The question is this. Which of 12 crystals that contain tantalum has a formation energy of −0.18 eV/atom, within 0.03 eV/atom? The formation energy is calculated for one candidate at a time, with PBEsol in GPAW 26.7.0.

Each candidate's volume per atom is available from earlier calculations. These values appear in the table that follows.

| candidate | volume per atom (Å³) |
|---|---|
| TaV3Si3Ge (Pmm2) | 13.762 |
| HfTa4NbC6 (P3m1) | 11.175 |
| Ti3TaZn2Si2 (Fmm2) | 14.608 |
| TaAl2W3Mo2 (C2) | 15.397 |
| TaAl2Pt (I4/mmm) | 15.545 |
| Ta3Pt5W2 (P4/mmm) | 15.589 |
| Ta2WB6 (R-3m) | 8.943 |
| TaNbMoP3 (Amm2) | 15.075 |
| Ta6C5 (C2/m) | 11.834 |
| Ta5WC6 (C2/m) | 10.834 |
| Ta2CoCuSn2 (P3m1) | 16.321 |
| Hf3Ta2 (P3m1) | 20.069 |

Among crystals that contain tantalum, a larger volume per atom mostly goes with a higher formation energy. We use this to guide the search.

The starting candidate is Ta6C5. The value obtained is −0.71 eV/atom.

Too low. We move to a larger volume per atom and select Ta2CoCuSn2, with 16.321 Å³. There the value is −0.02 eV/atom.

Drawing a straight line through the last two points, we expect the target at a volume per atom of roughly 15.281 Å³. We take TaAl2W3Mo2 (15.397 Å³), the nearest remaining. The result is −0.16 eV/atom.

The search is complete after three runs. This is the crystal sought.